I want the minimum direct gap of AlGa2BN4 (Pm) to come to 2.36 eV, within 0.02 eV, and I search for the biaxial strain in the (001) plane that achieves this with PBEsol calculations in VASP 6.6.1. Keep in mind that the calculations cover just -3, -2, -1 and 0 %. Values in between were not computed.

Starting at 0 %, I obtain 2.48 eV.
Too high on the first run, at a setting that cannot be pushed further: so the remaining candidates all lie on one side. The next run uses -2 % and gives 2.19 eV.
A straight line through the last two runs reaches the target at about -0.8 %. The nearest setting available is -1 %, and it gives 2.35 eV.
That is close enough to 2.36 eV, and the search ends.